### Which biaxial strain in the (001) plane sets the band gap of LiCl (rock salt) to a given value

Target: band gap of LiCl (rock salt) equal to 6.301 eV within 0.005 eV, varying biaxial strain in the (001) plane. Method PBEsol, code Elk. Geometries come from an earlier relaxation with r2SCAN. There are no runs outside -2, -1, 0, +1 and +2 %, so intermediate settings cannot be checked.

Starting at 0 % gives 6.288 eV. Too low. With a single point the direction is unknown, so a second run at −1 %: 6.315 eV. Neither −1 % nor 0 % gets within the tolerance, although the two are neighbours and their results enclose 6.301 eV. Closest: 0 % (6.288 eV). If the value varied linearly between them, the target would be reached at about −0.5 %.